Determination of the pressure that sets the lattice parameter c of La2TiRuO6 (P4/mmm)

Question: at which pressure does the lattice parameter c of La2TiRuO6 (P4/mmm) reach 7.695 Å, within 0.005 Å? Calculations with r2SCAN in the unnamed code are used to answer it. Runs are possible only at the following settings: 0, 2, 4, 6 and 8 GPa.

A first calculation at 0 GPa gives 7.783 Å.

With the result too high, the search turns to the side indicated by physics: pressure usually shortens the lattice parameters. Accordingly, 4 GPa is run next and returns 7.736 Å.

A straight line through the two latest results gives about 7.5 GPa. The nearest setting that can be used is 8 GPa. It gives 7.692 Å.

That lies within the tolerance, so no further run is needed. Total: three runs.

All runs are collected in the following table in chronological order.

```
pressure (GPa)	c (Å)
0	7.783
4	7.736
8	7.692
```